# Electron affinity of GeSe (single layer) as a function of biaxial strain in its plane

At which biaxial strain in its plane does the electron affinity of GeSe (single layer) reach 3.548 eV, within 0.010 eV? LDA calculations in VASP 6.6.1 are used to find out. Calculations are available only at -3, -1.5, 0, +1.5 and +3 %.

The first run, at +3 %, gives 3.816 eV. Since the first run, at the extreme setting, came out too high, the search can only move in one direction. 0 % comes next and gives 3.606 eV. A straight line through the two latest results crosses the target at roughly -0.8 %. With -1.5 % as the nearest available setting, the run gives 3.587 eV. A straight line through the last two results puts the target near -4.6 %. We run the nearest available setting, -3 %, and get 3.549 eV. The tolerance is met, and the search concludes.

The runs, in the order in which they were made:

| strain (%) | electron affinity (eV) |
|---|---|
| 3 | 3.816 |
| 0 | 3.606 |
| -1.5 | 3.587 |
| -3 | 3.549 |